Calculations with PBEsol, run in VASP, are used here to find the strain along [110] under uniaxial stress that brings the density of TiFePd6 (P4/mmm) to 10.77 g/cm³ within 0.01 g/cm³. Here the choice is restricted: a run can be set up at -1.2, 0, +1.2 and +2.4 %, but nowhere else.

Starting at 0 %, the calculation gives 10.82 g/cm³. The result so far is too high, and physics points the way: stretching a crystal usually lowers its density. Moving accordingly to +2.4 % gives 10.72 g/cm³.

Drawing a straight line through the last two results points to roughly +1.2 %. The closest setting on offer, +1.2 %, yields 10.77 g/cm³. Close enough: the search is complete.